## Finding the biaxial strain in the (110) plane that gives GaP (zinc blende) a prescribed volume per atom

Calculations with PW91 in GPAW are used to determine the biaxial strain in the (110) plane at which the volume per atom of GaP (zinc blende) equals 20.9 Å³, within 0.1 Å³. Only a limited set of settings is available for the calculations, namely -2, -1, 0, +1 and +2 %.

A first run is made at 0 %, and a value of 21.2 Å³ is obtained. The next setting is fixed by the observation that stretching a crystal usually gives it more volume. As the present value is too high, the run is made at −2 %. It gives 20.6 Å³. Drawing a straight line through the two most recent results places the target at about −1.0 %. The calculation is carried out at −1 %, the setting closest to this, giving 20.9 Å³. The result agrees with the target within the tolerance, so the search is stopped after three runs.